**Looking for the right effective electron mass among crystals of three elements**

Which of these 15 crystals of three elements has an effective electron mass of 0.960 mₑ, within 0.030 mₑ? We find out by calculating effective electron mass for one candidate after another with r2SCAN in VASP.

Let's start from what we have: the minimum direct gap of every candidate, known from earlier calculations.

| candidate | structure | minimum direct gap (eV) |
|---|---|---|
| CsNaSe | half-Heusler | 2.348 |
| Ge2Bi2Se5 | Cm | 0.603 |
| MgZn2O3 | P6_3mc | 1.870 |
| Mg3HgS4 | P3m1 | 1.697 |
| NaAgCl2 | P3m1 | 2.549 |
| YB3O6 | Ibam | 5.881 |
| K2PtBr6 | Fm-3m | 1.337 |
| Hf2N2O | C2/c | 2.559 |
| HfSiO4 | P-4m2 | 3.348 |
| K2CdCl4 | I4/mmm | 4.218 |
| ZnSO4 | F-43m | 5.311 |
| B4P3N | P-43m | 0.733 |
| LaScO3 | R-3c | 4.631 |
| ZrGeTe4 | Cmc2_1 | 0.695 |
| ZrSi3C4 | Amm2 | 1.970 |

In crystals of three elements, the trend from earlier results is that the effective electron mass is mostly larger where the minimum direct gap is larger. We'll let that guide the choice. First up is ZrGeTe4: 0.366 mₑ. Too low. Next is K2CdCl4, whose minimum direct gap is larger at 4.218 eV, and it gives 0.506 mₑ. Since the result is below the target, we pick YB3O6 with its larger minimum direct gap of 5.881 eV. That gives 0.949 mₑ. That's within the tolerance of the target, so we have found our crystal.